# Determination of the share of Cd replaced by Zn at which MgCd2Se3 (P3m1) attains a specified mean nearest-neighbour distance

Calculations with r2SCAN in VASP 6.6.1 are used to establish the share of Cd replaced by Zn that gives MgCd2Se3 (P3m1) a mean nearest-neighbour distance of 2.4864 Å, to within 0.0050 Å. Calculations are available only at the settings 0, 33.3, 66.7, 83.3 and 100 %.

Starting at 0 %, the calculation yields 2.6132 Å.

The first run was made at an extreme of the available settings, and the value obtained was too high. Only the settings on one side therefore remain, and 66.7 % is taken next. It gives 2.4987 Å.

The last step went in the right direction but not far enough, so 83.3 % is tried next. It gives 2.4853 Å.

The result agrees with the target, 2.4864 Å, to within the tolerance. The search is therefore stopped.

The exact target, 2.4864 Å, corresponds to about 81.9 % when the runs are interpolated.